Finding the thickness of a film with (010) faces that gives WMoSi4 (Cmmm) the wanted mean nearest-neighbour distance

I want to know at what thickness of a film with (010) faces the mean nearest-neighbour distance of WMoSi4 (Cmmm) comes to 2.5761 Å, within 0.0030 Å, and I determine this from PBE calculations run in GPAW 26.7.0. For this check, calculations are possible at 3.9, 7.9, 11.8 and 15.7 Å only, and I cannot add intermediate settings.

A first calculation at 7.9 Å yields 2.5441 Å. The value is below the target. With only one point I cannot tell which way to move, so I ran a second calculation at 3.9 Å, which gives 2.5141 Å. Wrong direction. The next run is at 11.8 Å, on the other side, with 2.5657 Å. That step went the right way but not far enough, so I moved on to 15.7 Å. It gives 2.5777 Å. That is within tolerance, so I stopped there.

The complete run log, in order of execution, is as follows.

| thickness (Å) | mean nearest-neighbour distance (Å) |
|---|---|
| 7.9 | 2.5441 |
| 3.9 | 2.5141 |
| 11.8 | 2.5657 |
| 15.7 | 2.5777 |